The search covers 13 single layers. The target is an effective electron mass of 0.122 mₑ with a tolerance of 0.020 mₑ, and each candidate is calculated singly with r2SCAN in VASP. All calculations start from structures that had been relaxed with PBE+D3(BJ). For each candidate, earlier calculations provide the minimum direct gap. They are summarised below.

```
candidate    minimum direct gap (eV)
BiSbS3                          1.51
ZrSe2                           1.40
BiSb3Te2Se4                     1.31
Sb2Te3                          1.04
ZrNCl                           2.47
MoS2                            1.90
TeO2                            2.95
SnSe2                           1.40
SnSeS                           1.69
ZrAsBr                          2.06
Mo2SeS3                         1.81
MoSe2                           1.66
WS2                             2.05
```

Earlier results for single layers show that a larger minimum direct gap mostly goes with a larger effective electron mass. This trend guides the choice of candidates.

The calculation begins with WS2 and yields 0.316 mₑ. The target lies below this value. The next crystal should have a smaller minimum direct gap, and Mo2SeS3, at 1.81 eV, is chosen. Its result is 0.522 mₑ. The result for Mo2SeS3 moved away from the target, against the rule of thumb. The minimum direct gap is therefore not all that counts. The search goes on. Since the result is too high, a candidate with a smaller minimum direct gap is chosen. SnSe2 has a minimum direct gap of 1.40 eV and gives 0.327 mₑ. Since the result is too high, a candidate with a smaller minimum direct gap is chosen. BiSb3Te2Se4 has a minimum direct gap of 1.31 eV and gives 0.122 mₑ. This crystal is therefore the one sought, and the search ends.